Among 13 films with (100) faces, we look for one whose ionisation energy equals 3.418 eV, within 0.200 eV, calculating one candidate after another with WC in SIESTA. From earlier calculations, the mean nearest-neighbour distance of every candidate is already known:

| candidate | crystal structure | film | mean nearest-neighbour distance (Å) |
|---|---|---|---|
| GeSnO4(100) | Cmmm | 9.7 Å | 1.9334 |
| NaZnSb(100) | P4/nmm | 6.6 Å | 2.8103 |
| Cs4PF(100) | Pmn2_1 | 5.7 Å | 2.8420 |
| LiCuO2(100) | C2/m | 7.5 Å | 1.8996 |
| AlIn2N3(100) | – | 10 Å, In at the surface | 1.9791 |
| Y2Si3N4O3(100) | P-42_1m | 11.5 Å | 1.7604 |
| ZnHgF4(100) | – | 10 Å, F at the surface | 2.0630 |
| La4Y2O9(100) | C2/m | 13.5 Å | 2.2807 |
| TiO2(100) | rutile | 7.0 Å | 1.8723 |
| GaIn2P3(100) | I-4m2 | 4.0 Å | 2.4233 |
| LiAg2Br3(100) | Cmmm | 8.4 Å | 2.7722 |
| In3As2N(100) | Imm2 | 6.0 Å | 2.3213 |
| AlGaInN3(100) | – | 10 Å, Ga at the surface | 1.9461 |

Earlier results for films with (100) faces show that those with a larger mean nearest-neighbour distance mostly have a lower ionisation energy. This guides the choice of the next candidate.

1. A calculation on ZnHgF4(100) opens the search and returns 7.716 eV.
2. This is too high, so the next candidate has a larger mean nearest-neighbour distance: Cs4PF(100), at 2.8420 Å. It gives 0.481 eV.
3. Joining the last two results by a straight line gives a mean nearest-neighbour distance of roughly 2.5258 Å. We take GaIn2P3(100) (2.4233 Å), the nearest candidate left, and obtain 5.234 eV.
4. The result lies above the target. We move to a larger mean nearest-neighbour distance and take LiAg2Br3(100) (2.7722 Å), which yields 5.110 eV.
5. To bring the result down toward the target, we choose a larger mean nearest-neighbour distance: NaZnSb(100) with 2.8103 Å, giving 3.321 eV.

This crystal is the one the search looks for, so the search ends here.